### Identifying a crystal with a required band gap among crystals of three elements

The aim of this search is to identify, among 14 crystals of three elements, one whose band gap equals 3.136 eV to within 0.200 eV. Each candidate was calculated individually with VASP at the B3LYP level. The atomic positions and cell parameters used were those obtained from a previous PBEsol relaxation.

The candidates and their known mean atomic mass are as follows.

| candidate | structure | mean atomic mass (u) |
|---|---|---|
| Al2SbP | P-4m2 | 51.7 |
| Mg4CdO5 | I-4m2 | 29.0 |
| CsZnCl3 | R-3m | 60.9 |
| ZnSnO3 | R32 | 46.4 |
| AlIn2As3 | P3m1 | 80.2 |
| TiSe2O6 | P2_1/c | 33.5 |
| CaCd2P2 | P-3m1 | 65.4 |
| Ga2Te2Se | Cc | 94.7 |
| LiAgS2 | Pnnm | 44.7 |
| Si2SnO6 | C2 | 30.1 |
| GeSnO4 | Cmmm | 42.6 |
| Al2AsP | P-4m2 | 40.0 |
| MgAl2O4 | spinel | 20.3 |
| AlInP2 | F-43m | 50.9 |

Earlier results for crystals of three elements show that those with a higher mean atomic mass mostly have a smaller band gap, and this trend was used to guide the choice of candidates.

1. The first candidate is MgAl2O4, for which the band gap comes out at 7.597 eV.
2. The value lies above the target. The next candidate, AlIn2As3, has a higher mean atomic mass of 80.2 u and yields 1.448 eV.
3. From the last two results, a linear estimate gives a mean atomic mass of approximately 63.8 u. Among the candidates not yet calculated, CaCd2P2 (65.4 u) is nearest, and its value is 2.195 eV.
4. A straight line through the last two results puts the target at a mean atomic mass of about 46.8 u. Of the remaining candidates, ZnSnO3 comes closest (46.4 u), and it gives 3.241 eV.

This crystal is therefore the one sought, and the search ends here.